This search asks which biaxial strain in the (001) plane gives BiSbO4 (Cmmm) a volume per atom of 14.60 Å³, to within 0.03 Å³. Each step is a PBEsol calculation in VASP 6.6.1. We can compute the crystal only at -1.6, -0.8, 0, +0.8 and +1.6 %.

At -1.6 %, the calculation returns 14.02 Å³.

So far the result is too low, and physics points the way: stretching a crystal usually gives it more volume. The search therefore tries -0.8 % and obtains 14.16 Å³.

A linear estimate places the target around +1.71 %. We take the nearest setting, +1.6 %, and obtain 14.60 Å³.

That meets the target of 14.60 Å³ within the tolerance, so no further runs are needed.

Here are all the runs, in the order they were made.

```
strain (%)  volume per atom (Å³)
-1.6                       14.02
-0.8                       14.16
1.6                        14.60
```